The question for Ga2TeS (Fmmm) is which pressure puts its lattice parameter c at 10.95 Å, allowing 0.03 Å either way. We find out with r2SCAN calculations in GPAW. Calculations were possible only at 0, 1.5, 3 and 4.5 GPa.

Our first run is at 0 GPa, and it comes out at 11.37 Å. The value so far is too high. Since pressure usually shortens the lattice parameters, the next setting should lie on the side that corrects this, so we try 1.5 GPa, which gives 11.12 Å.

Going by a straight line through the last two runs, the target lies at about 2.5 GPa. So the next run is at 3 GPa, the nearest possible setting, which gives 10.94 Å. With this result inside the tolerance, we can stop the search.